The task: find among 9 crystals that contain barium one whose formation energy is −1.002 eV/atom, within 0.080 eV/atom. I worked through the candidates one at a time with r2SCAN in VASP 6.6.1.

Earlier calculations already give the mean nearest-neighbour distance of each candidate, and I have collected them in the table below.

| candidate | structure | mean nearest-neighbour distance (Å) |
|---|---|---|
| Ba3Sr5 | I4/mmm | 4.391 |
| BaSrTaSnO6 | P4/mmm | 2.199 |
| BaHfFe2O6 | R32 | 2.025 |
| BaSr2Zr2SnO9 | Cmmm | 2.230 |
| Ba3CaRu2S9 | P-3m1 | 2.570 |
| Ba2HfGeO6 | P4/mmm | 2.138 |
| Ba2NbSnO6 | Fm-3m | 2.214 |
| Ba2CdTe3 | Pnma | 3.064 |
| Ba3As2S8 | P-3m1 | 2.380 |

For crystals that contain barium, earlier results show a clear tendency: a larger mean nearest-neighbour distance mostly comes with a higher formation energy. I let this guide the choice.

I began with Ba2NbSnO6 and got −2.760 eV/atom.

Since the value is too low, I chose Ba2CdTe3, with a mean nearest-neighbour distance of 3.064 Å, which is larger. The result is −1.592 eV/atom.

The value is too low, so the next candidate has a larger mean nearest-neighbour distance: Ba3Sr5, at 4.391 Å, giving 0.014 eV/atom.

After three runs, the search ends without a match. Going by the results so far and the rule I used to steer the search, the crystal I was after should have a mean nearest-neighbour distance between 3.064 Å and 4.391 Å. Yet none of the candidates I had not tried falls in that range. The closest I came was Ba2CdTe3, at −1.592 eV/atom.